## Search over pressure for a target density in Ca3NCl3 (Pm-3m)

At which pressure does the density of Ca3NCl3 (Pm-3m) come to 2.637 g/cm³, within 0.004 g/cm³? PET-MAD-S 1.6+D3(BJ) calculations in UPET were used to find out. Runs were possible only at 0, 0.5, 1 and 2 GPa.

The search started at 0 GPa, which gave 2.614 g/cm³. Because pressure raises the density, and because the value so far was too low, the search continued with 1 GPa. This run gave 2.659 g/cm³. A linear estimate from the last two results put the target at about 0.51 GPa. The run was made at 0.5 GPa, the closest setting, and gave 2.637 g/cm³. The tolerance was met, and the search ended here.